## Identifying, among silicon-doped crystals, a crystal with a given maximum gap near the Fermi level

To find which of 13 silicon-doped crystals reaches a maximum gap near the Fermi level of 1.08 eV to within 0.10 eV, candidates were calculated in turn using PBEsol as implemented in VASP.

The candidates and their distance to the site's neighbours, as known from earlier calculations, are set out below.

| candidate | crystal structure | defect | mean distance to neighbours (Å) |
|---|---|---|---|
| LaAlO3 | R-3c | Si-doped, cell of 40 atoms | 1.804 |
| Al2B3P5 | Cm | Si-doped, cell of 30 atoms | 2.255 |
| Al3SbAsP | P3m1 | Si-doped, +2.4% biaxial strain in the (0001) plane, cell of 24 atoms | 2.454 |
| InAlN2 | Cm | Si-doped, +1% biaxial strain in the (10-10) plane, cell of 32 atoms | 2.414 |
| InAlSb2 | R3m | Si-doped, cell of 28 atoms | 2.502 |
| AlN | R3m | Si-doped, +2.25% biaxial strain in the (111) plane, cell of 32 atoms | 1.803 |
| Ga2InP3 | I-4m2 | Si-doped, cell of 30 atoms | 2.293 |
| Ir2SbAsS2 | P2_1 | Si-doped, cell of 24 atoms | 2.398 |
| Na3AsS4 | I-43m | Si-doped, cell of 32 atoms | 2.139 |
| KPTeH2O3 | Cm | Si-doped, cell of 32 atoms | 1.653 |
| YScGaN3 | P3m1 | Si-doped, cell of 24 atoms | 2.051 |
| Al5Sb4As | R3m | Si-doped, cell of 40 atoms | 2.445 |
| GaAl3As4 | Cm | Si-doped, cell of 32 atoms | 2.401 |

For silicon-doped crystals, earlier calculations indicate that the maximum gap near the Fermi level is mostly smaller where the distance to the site's neighbours is larger. The search made use of this.

The first candidate is Si-doped Al3SbAsP, whose maximum gap near the Fermi level comes out as 0.54 eV. The value being too low, the search turns to Si-doped Ga2InP3, which has a smaller distance to the site's neighbours (2.293 Å). Its calculated value is 1.11 eV. This crystal is therefore the one that was sought, and the search ended there.